The task was to find which of 8 films with (11-20) faces had an ionisation energy of 5.29 eV, within 0.06 eV. The ionisation energy was calculated with revPBE+D3(BJ) in VASP 6.6.1 for one candidate at a time. All crystals had first been relaxed with PBEsol, and these structures were then used for the calculations.

For each candidate, the band gap was known from earlier calculations. The values were as follows.

\begin{tabular}{lrrr}
\hline
candidate & crystal structure & film & band gap (eV) \\
\hline
GaInP2(11-20) & P3m1 & 8.0 Å & 1.7 \\
GaInN2(11-20) & P3m1 & 6.7 Å & 1.0 \\
AlAuTe2(11-20) & R3m & 8.9 Å & 1.4 \\
KHgSb(11-20) & P6\_3/mmc & 9.6 Å & 0.8 \\
CaLiGaAs2(11-20) & P3m1 & 8.3 Å & 0.7 \\
Ca2BrCl3(11-20) & P-6m2 & 9.4 Å & 4.3 \\
Li2AlAuAs2(11-20) & R3m & 8.5 Å & 0.6 \\
Al4SbAsP2(11-20) & R3m & 8.0 Å & 0.9 \\
\hline
\end{tabular}

Earlier results for films with (11-20) faces showed that those with a larger band gap mostly had a higher ionisation energy, and this was used to guide the choice of candidates.

1. First, CaLiGaAs2(11-20) was calculated, giving an ionisation energy of 4.02 eV.
2. The value was too low. The next candidate therefore had a larger band gap: AlAuTe2(11-20), with 1.4 eV, which gave 5.19 eV.
3. From a straight line through the last two results, the target corresponded to a band gap of about 1.5 eV. Among the candidates left, GaInP2(11-20) was nearest at 1.7 eV. Its result was 5.34 eV.

This matched the target of 5.29 eV, and the search was stopped.